Using PBEsol in Quantum ESPRESSO, the effective electron mass of 13 crystals that contain aluminium is calculated one candidate at a time until one lies within 0.020 mₑ of 0.316 mₑ.

Values of the band gap for all candidates were available from earlier calculations and are collected below.

```
candidate              band gap (eV)
AlGaCu2O4 (C2/m)               1.414
LaYAl2O6 (Pmma)                3.949
AlGa2Sb2P (I-4m2)              0.452
ScAlN2 (P4/mmm)                0.601
AlGaInAs3 (Cm)                 0.483
AlGa2InO6 (P-3m1)              2.191
MgAl2GeN4 (I-4)                2.977
AlGa5As6 (P31m)                0.573
ZnAl4CdO8 (Amm2)               2.918
Y2AlGa3N6 (Cm)                 1.653
Cs3AlF6 (Fm-3m)                6.489
AlIn4N5 (R-3m)                 0.602
TiAlAu (half-Heusler)          0.711
```

For crystals that contain aluminium, earlier results indicate that the effective electron mass is mostly larger where the band gap is larger. The choice of candidates follows this.

Starting with AlGaInAs3, the result is 0.037 mₑ. The result falls short of the target. The next candidate therefore has a larger band gap: ZnAl4CdO8 (2.918 eV), which gives 0.314 mₑ. With a result inside the tolerance, this is the crystal sought, found after two runs.